The volume per atom of GaInO3 (R32) depends on the biaxial strain in the (11-20) plane, and PBE runs in VASP 6.6.1 are used to find where it reaches 11.453 Å³, within 0.010 Å³. The workflow accepts -1.5, -1, -0.5 and 0 % as settings and no others.

The search starts at 0 %, where the result is 11.647 Å³. The result is too high, and because stretching a crystal usually gives it more volume, the search moves to -1 %. This run gives 11.514 Å³. From the last two runs, a linear estimate places the target at about -1.46 %. At -1.5 %, the nearest setting available, the result is 11.447 Å³. The target of 11.453 Å³ is met within the tolerance after three runs.